Finding the pressure at which Ge2C3 (R3m) reaches a target change in volume per atom

To find the pressure at which the change in volume per atom of Ge2C3 (R3m) is −4.150 %, within 0.200 %, I ran a series of calculations with rVV10 in Quantum ESPRESSO. Runs are possible only at 2, 4, 6 and 8 GPa, so that is the set of settings to choose from.

To begin with I tried 6 GPa, which gave −5.671 %. Since the result was too low and one point alone gives no direction, I added a run at 4 GPa, which came out at −4.232 %. This run, at 4 GPa, gave −4.232 %, which is close enough to −4.150 %, and so two runs were enough.